# Controlling the band gap of Ge (diamond) with the pressure

We want to find the pressure at which the band gap of Ge (diamond) reaches 0.47 eV, within 0.01 eV. To answer this, we run r2SCAN calculations in GPAW. Only the following settings can be computed: 0, 0.5, 1 and 2 GPa.

We begin at 0 GPa, which gives 0.33 eV. Since the first run sat at an extreme setting and gave too low a value, only one direction is left to search. The next run used 0.5 GPa. It gave 0.40 eV. By a linear estimate through the last two runs, the target lies near 1.00 GPa. The run at 1 GPa, the nearest available setting, gives 0.47 eV. Since this falls within the tolerance, the search ends after three runs.